To find which of 11 crystals of three elements has a volume per atom of 13.645 Å³ within 0.600 Å³, we run MACE-MPA-0 calculations in MACE, one candidate at a time.

Each candidate's mean atomic mass is known in advance, as the following table shows.

| candidate | structure | mean atomic mass (u) |
|---|---|---|
| LuGa3O6 | R3 | 48.0 |
| Sc5PtSb3 | P6_3/mcm | 87.2 |
| Rb2HfCl6 | Fm-3m | 62.5 |
| BaSnS3 | Imma | 70.4 |
| Ga5As3N2 | C2 | 60.1 |
| Mg4TeO7 | F-43m | 28.1 |
| Si3Ge3Sn2 | P3m1 | 67.4 |
| MnCoSi | Pnma | 47.3 |
| Si2Ge3Pb | C222 | 80.2 |
| HfTiS4 | P2_1/m | 59.1 |
| SrSnO3 | R-3c | 50.9 |

Looking at earlier results for crystals of three elements, a higher mean atomic mass usually comes with a larger volume per atom. The search makes use of this.

1. The first candidate is Si3Ge3Sn2, with a volume per atom of 24.962 Å³.
2. With the result above the target, we try MnCoSi, whose mean atomic mass of 47.3 u is lower. Its result is 11.957 Å³.
3. The last two results, joined by a straight line, suggest a mean atomic mass of about 49.9 u. The closest remaining match is SrSnO3, with 50.9 u, giving 13.745 Å³.

This is the crystal we were looking for, so the search stops here.